At which pressure does the band gap of AlB3N4 (P-6m2) reach 3.28 eV, within 0.01 eV? I ran LDA calculations in CP2K 2026.2 to find out. All structures come from an earlier relaxation with PBE+D3(BJ). The settings we could run are 0, 2, 4, 6 and 8 GPa. Nothing in between was computed.

The first calculation, at 0 GPa, gives 3.39 eV. First run: an extreme setting, and the value is too high. There is nothing further out in that direction, so the search moves the other way. 2 GPa gives 3.34 eV. Drawing a straight line through the last two results puts the target near 4.4 GPa. I ran the nearest setting, 4 GPa, and got 3.28 eV. Good enough. The search ends here, after three runs in total.